Here we look for a biaxial strain in the (001) plane that brings the band gap of TiSi2O6 (C2) to 4.121 eV. The tolerance is 0.005 eV. The runs use PBE in the unnamed code. Pick from -1.5, -0.75, 0, +0.75 and +1.5 %. Those are the only settings we can run.

First run: at 0 %, we get 4.167 eV. That is too high. One run does not tell us which way to go, so we try a second setting, −0.75 %. It gives 4.189 eV. A straight line through the last two points meets the target at roughly +1.57 %. So we try +1.5 % next. The result is 4.123 eV. The search ends here, after three runs, since this result meets the target within the tolerance.